The volume per atom of GaPt3 (Cu3Au type) is to be brought to 14.71 Å³, within 0.01 Å³, by choice of the strain along [111] under uniaxial stress. Runs at several settings are calculated with PBEsol in VASP. Runs can be performed at the following settings only: -1.5, -0.75, 0, +0.75 and +1.5 %.

At +1.5 %, a value of 14.80 Å³ is found in the first run.

It is known that stretching a crystal usually gives it more volume. With the current value too high, the search was therefore moved to 0 %, which gave 14.71 Å³.

The result lies close enough to the target, and no further runs are needed. In total, two runs were made.